The goal is to find, among 13 crystals of space group Pmmm, a crystal whose density is 9.16 g/cm³ to within 0.30 g/cm³. The density was computed with PBEsol in VASP, candidate by candidate.

Here are the candidates with their known mean atomic mass:

| candidate | mean atomic mass (u) |
|---|---|
| FePdPt2 | 138.11 |
| MnNi2Mo | 67.07 |
| ScTaGa2 | 91.34 |
| Co2NiPd | 70.74 |
| Zr2TiNbSi4 | 54.45 |
| CuAuPd4Sn2 | 115.45 |
| Nb2GaRh | 89.61 |
| BaCaZrHfO6 | 54.31 |
| Al8Co3Pt5 | 85.50 |
| ScZrGa2 | 68.91 |
| Sc3AlN4 | 27.23 |
| Nb2VWO8 | 45.72 |
| NbCoNiIr | 100.69 |

What helps here is that, in earlier results for crystals of space group Pmmm, a higher mean atomic mass has mostly come with a higher density. So the mean atomic mass can guide which one to check. I started with NbCoNiIr, which gives 13.07 g/cm³. That's above the target. Next is MnNi2Mo, whose mean atomic mass is lower at 67.07 u, and it gives 9.41 g/cm³. This one meets the target of 9.16 g/cm³, so the search ends here after two runs.